Find the strain along [100] under uniaxial stress for which the mean nearest-neighbour distance of Ta2O5 (C2/c) is 1.9091 Å, to within 0.0006 Å. The mean nearest-neighbour distance comes from MACE-MPA-0 calculations in MACE. The available settings are 0, +0.75, +1.5 and +2.25 %. There are no runs at any other setting.

We start at +0.75 %. That gives 1.9125 Å. Current value: too high. The physics says that stretching a crystal usually moves its atoms apart, so the next setting is 0 %, and it yields 1.9088 Å. That is within the tolerance, so the search stops here. For exactly 1.9091 Å, interpolation between runs gives about +0.061 %.